The question is at what biaxial strain in the (100) plane the in-plane stress of FeC5O5 (C2/c) reaches -0.25 GPa, to within 0.05 GPa. It is answered by calculations with PET-MAD-S 1.6+D3(BJ) in UPET 0.3.1. We can run at -2.4, -1.2, +1.2 and +2.4 % and at no other settings.

First run at +1.2 %: 0.23 GPa. -1.2 % was chosen next because more stretching needs more tensile stress and the last value was too high. It comes out at -0.23 GPa. Inside the tolerance, so no further runs are needed. Two runs in all.